For CsCaF3 (cubic perovskite), I searched for the biaxial strain in the (001) plane that gives a mean nearest-neighbour distance of 2.4345 Å, within 0.0020 Å. The runs used PBEsol in Quantum ESPRESSO. At the moment the only settings I can compute are -2, -1, 0, +1 and +2 %.

I started at 0 %. That gives 2.4291 Å. Right now the value is too low. Since stretching a crystal usually moves its atoms apart, I moved to +2 %. The value there is 2.4422 Å. A linear estimate through the last two runs points to about +0.8 %. +1 % is the nearest setting available, and it gives 2.4354 Å. That result meets the target within the tolerance. No further runs are needed.